Calculations with PET-OMat-S in UPET were used to determine at which strain along [100] under uniaxial stress the transverse strain of SiGe2Sn (Cm) came to -0.328 %, within 0.050 %. Runs were possible at -3, -1.5, +1.5 and +3 % and at no intermediate or further settings.

The first value obtained, at +3 %, was -0.470 %. The result up to this point had been too low. As a crystal that is stretched in one direction usually shrinks across it, -1.5 % lay on the side that should correct this, and it gave 0.275 %.

A straight line through the last two runs reached the target at about +2.1 %. The nearest available setting was +1.5 %, which gave -0.241 %. The target of -0.328 % lay between the results for +1.5 % and +3 %, which were neighbouring settings, but neither result was within the tolerance. The closer of the two was +1.5 %, with -0.241 %. A straight line between the two results reached the target at about +2.1 %.

The complete sequence of runs is summarised in the table that follows.

| strain (%) | transverse strain (%) |
|---|---|
| 3 | -0.470 |
| -1.5 | 0.275 |
| 1.5 | -0.241 |